**Screening films with (11-20) faces by ionisation energy**

Here the question is which of 12 films with (11-20) faces has an ionisation energy of 3.1 eV, within 0.1 eV. To answer it, I calculate the ionisation energy with PBE in VASP, one crystal at a time.

Earlier calculations give the band gap of each candidate, listed in the table below.

| candidate | crystal structure | film | band gap (eV) |
|---|---|---|---|
| AlGaIn2N4(11-20) | P3m1 | 5.1 Å | 0.568 |
| Zn3CdS4(11-20) | P3m1 | 9.8 Å | 2.170 |
| MnCdTe2(11-20) | R3m | 4.6 Å | 0.669 |
| Zn2CdTe3(11-20) | P3m1 | 4.5 Å | 2.151 |
| Zn2CdSe3(11-20) | P3m1 | 6.2 Å | 1.695 |
| CaHfPN(11-20) | R3m | 3.5 Å | 1.883 |
| LiNbO2(11-20) | P6_3/mmc | 7.3 Å | 0.383 |
| K5BrCl4(11-20) | R-3m | 9.1 Å | 4.041 |
| Cu3Ag2BrCl4(11-20) | R3m | 5.9 Å | 1.355 |
| GaAl3N4(11-20) | P3m1 | 6.3 Å | 2.415 |
| AlBN2(11-20) | P3m1 | 7.1 Å | 2.040 |
| Li4IN(11-20) | R-3m | 3.9 Å | 1.373 |

Within films with (11-20) faces, the earlier data show that a larger band gap usually means a higher ionisation energy. This guides which crystal I look at next.

First I calculate Zn2CdSe3(11-20), which gives 5.7 eV. Too high, so the next candidate should have a smaller band gap. I pick LiNbO2(11-20), with 0.383 eV, which gives 3.1 eV. This crystal meets the requirement, so no further candidates need to be checked.